For ZrAg (P4/nmm), which strain along [110] under uniaxial stress gives a Fermi velocity of 4.786 ×10⁵ m/s? Within 0.006 ×10⁵ m/s is close enough. Calculations with r2SCAN in the unnamed code will tell. Runs are only possible at 0, +1.2, +2.4 and +3.6 %.

The first run is at 0 %. It gives 4.849 ×10⁵ m/s. Starting at an extreme setting gave a value that was too high. Only one direction is now open. The next run uses +2.4 % and returns 4.750 ×10⁵ m/s. From the last two runs, a linear estimate gives roughly +1.5 %. The closest setting we can use is +1.2 %. There the value is 4.788 ×10⁵ m/s. The result falls within the tolerance. No further runs are needed.